This search looks for the share of Ca replaced by Sr that gives CaCdBr4 (single layer) a band gap of 3.000 eV. The tolerance is 0.007 eV. Each run uses LDA in VASP. All structures had first been relaxed with PBE. Settings are fixed in advance. They are 0, 25, 50, 75 and 100 %, and runs are possible at these only.

The first run is at 100 %. It gives 2.958 eV. Run one sat at the edge of the available settings. It came out too low. The remaining candidates all lie on one side. Next is 50 %. Its value is 3.034 eV.

A straight line through the last two runs reaches the target at about 72 %. The nearest available setting is 75 %. It gives 2.998 eV. This is within the tolerance. The search ends.

Below is the full list of runs. The rows follow the order of the calculations.

```
share replaced (%),band gap (eV)
100,2.958
50,3.034
75,2.998
```